## Reaching a set band gap in BP (wurtzite) by changing the thickness of a film with (10-10) faces

For BP (wurtzite), which thickness of a film with (10-10) faces brings the band gap to 0.49 eV, within 0.02 eV? We calculate it with WC, using GPAW. The crystal structures were relaxed beforehand with PBEsol, a different method from the one used here. Only 5.5, 8.3, 11 and 13.8 Å are possible settings for a run here.

Starting from 5.5 Å, we obtain 0.95 eV. The first run used an end of the available range and gave a value above the target. Only settings on one side remain, so 8.3 Å is run next. It gives 0.71 eV.

That step went the right way but not far enough, so we go on to 11 Å. It gives 0.56 eV. Good direction, not there yet. Going further to 13.8 Å gives 0.49 eV. This is close enough to 0.49 eV, within the tolerance. The search ends after four runs.